**Matching a target mean nearest-neighbour distance within crystals that contain oxygen**

This entry records a search among 13 crystals that contain oxygen for a mean nearest-neighbour distance of 1.341 Å, within 0.020 Å. I run PBEsol in CP2K 2026.2 for one candidate at a time. Below are the candidates with their known mean atomic mass.

```
candidate                  mean atomic mass (u)
CaHfO3 (cubic perovskite)                  53.3
SrO (NiAs type)                            51.8
Hf2TiSiO8 (I-4m2)                          46.7
KVSO2 (P4mm)                               30.8
SiGeO4 (C2)                                27.5
LuVO4 (I4_1/a)                             48.3
W3SeO12 (Pmmm)                             51.4
WBiO4 (I4_1/a)                             76.1
NaLiGeTeO6 (R3)                            32.6
Cu2H3ClO3 (R-3m)                           23.7
CaWO4 (I4_1/a)                             48.0
HfTiPb2O6 (R3m)                            73.7
Na3Cr3GeO8 (P2/m)                          28.4
```

Among crystals that contain oxygen, a higher mean atomic mass has mostly gone with a larger mean nearest-neighbour distance in earlier results, so I let that guide which candidate to try.

My first calculation is for KVSO2. The result is 2.080 Å. Too high, so I move to a lower mean atomic mass and pick SiGeO4 (27.5 u). The result is 1.688 Å. The last two results define a straight line that reaches the target at a mean atomic mass of about 24.6 u. Of the candidates not yet calculated, Cu2H3ClO3 (23.7 u) is closest, and its result is 1.342 Å. That matches the target of 1.341 Å, so the search ends here after three runs.